For ZnS (zinc blende), the biaxial strain in the plane normal to [001] is sought at which the volume per atom equals 20.63 Å³ to within 0.03 Å³. The runs were made in the unnamed plane-wave code with PBE. The choice of setting is confined to -0.83, 0, +1.12, +2.45 and +3.05 %, as runs cannot be performed anywhere else.

A first run was made at -0.83 %, giving 20.02 Å³. The value obtained so far is too low. Since stretching a crystal usually gives it more volume, the next run is made with 0 %, which gives 20.16 Å³. According to a straight line through the last two points, the target lies at about +2.79 %. A run at the nearest setting, +3.05 %, yielded 20.64 Å³. The result lies within the tolerance of the target, and no further runs are made. In total, three runs were required.